Finding the strain along [100] under uniaxial stress at which AlGa3AsP3 (Amm2) has the required uniaxial stress

Calculations with GFN1-xTB in tblite serve to determine the strain along [100] under uniaxial stress at which AlGa3AsP3 (Amm2) reaches a uniaxial stress of 2.215 GPa, within 0.200 GPa. The accessible settings are limited to -2.4, -1.2, +1.2 and +2.4 %, and no intermediate values can be run.

The first run, at -2.4 %, gives -2.484 GPa. Physically, more stretching needs more tensile stress. The value so far being too low, the next run uses -1.2 % and produces -1.184 GPa. Drawing a straight line through the last two results points to about +1.9 %. At +2.4 %, the nearest setting available, the result is 2.113 GPa. This meets the target of 2.215 GPa within the tolerance, and no further runs are needed after three runs.